Which strain along [001] under uniaxial stress gives InTe (I4/mcm) the desired minimum direct gap

We seek the strain along [001] under uniaxial stress that brings the minimum direct gap of InTe (I4/mcm) to 0.501 eV. The tolerance is 0.004 eV. Calculations use HISS in the unnamed plane-wave code. We used structures relaxed with r2SCAN. Calculations are available only at 0, +0.8, +1.6 and +2.4 %.

We start at 0 %. This gives 0.476 eV.

The search began at an end of the available settings. That result falls short of the target. The next candidate is +0.8 %, on the only side left. It yields 0.499 eV. The target is reached within the tolerance. In total, two runs were made.